PW91 calculations in SIESTA 5.4.2 are used to find at which strain along [001] under uniaxial stress the minimum direct gap of AlInO3 (Cm) equals 1.72 eV, within 0.01 eV. Relaxation of the structures had been done with PBE in advance. Calculations can be carried out only at the following settings: -2.25, -1.5, -0.75 and 0 %.

The search starts at 0 %, which gives 1.53 eV.
Because the opening run used the extreme setting and fell short of the target, the remaining options all lie on one side of it. Next in line is -1.5 %, with a result of 1.65 eV.
Drawing a straight line through the last two results points to about -2.38 %. At -2.25 %, the nearest setting available, the result is 1.72 eV.
Here the result falls within the tolerance, which concludes the search.

All runs described above are listed below in the order in which they were made.

| strain (%) | minimum direct gap (eV) |
|---|---|
| 0 | 1.53 |
| -1.5 | 1.65 |
| -2.25 | 1.72 |